### Locating a desired value of elastic constant C44 among crystals of two elements

Among 13 crystals of two elements, a crystal with an elastic constant C44 of 199.7 GPa, within 6.0 GPa, was sought by calculating the elastic constant C44 of one candidate after another with PET-OMAD-S in UPET. Values of the volume per atom from earlier calculations are available for all candidates and are given in the table.

| candidate | structure | volume per atom (Å³) |
|---|---|---|
| NbAl | I4_1/amd | 16.5 |
| CsH | rock salt | 30.6 |
| GaBi | wurtzite | 31.6 |
| IrRu | P-3m1 | 13.7 |
| LaAu | CsCl type | 25.9 |
| ZrN | rock salt | 11.8 |
| TaO | Pm-3m | 12.2 |
| OsTe2 | Pa-3 | 22.0 |
| CO2 | P4_32_12 | 7.5 |
| Bi4S3 | R-3m | 27.3 |
| AlRu | NiAs type | 13.8 |
| CaPd5 | P6/mmm | 17.5 |
| Mg3Pt2 | P6_3/mmc | 19.6 |

The choice was guided by earlier results for crystals of two elements, in which a larger volume per atom usually accompanied a lower elastic constant C44.

For NbAl, the first crystal calculated, the elastic constant C44 is 47.5 GPa.

The value being too low, the search turns to CO2, which has a smaller volume per atom (7.5 Å³). Its calculated value is 198.0 GPa.

Its result meets the target of 199.7 GPa within the tolerance, which identifies it as the crystal sought.